**Choice of the biaxial strain in the (100) plane for a given density of HfTi2NbSi4 (Pmmm)**

At which biaxial strain in the (100) plane does the density of HfTi2NbSi4 (Pmmm) reach 6.329 g/cm³, within 0.010 g/cm³? We answer this with PET-OMat-S calculations in UPET 0.3.1. Only the settings -1.6, -0.8, 0, +0.8 and +1.6 % can be used.

At 0 %, the first run gives 6.288 g/cm³. The value so far is too low. Since stretching a crystal usually lowers its density, the next setting is -0.8 %. It gives 6.333 g/cm³. The target is met within the tolerance, and the search is complete. By interpolation, a value of exactly 6.329 g/cm³ corresponds to about -0.729 %.